At which biaxial strain in the (110) plane does the density of In2AsP (P-4m2) reach 4.889 g/cm³, within 0.007 g/cm³? Calculations with PBE in VASP 6.6.1 can answer this. Runs were possible at a fixed set of settings only. These were -1, 0, +1 and +2 %.

At 0 %, the calculation gives 4.972 g/cm³. The search tries +2 % next and gets 4.885 g/cm³. The reason for this choice is simple. The value was too high, and stretching a crystal usually lowers its density. The target is reached, and the search ends after two runs. Exactly 4.889 g/cm³ would lie near +1.91 %, if we interpolate between the runs.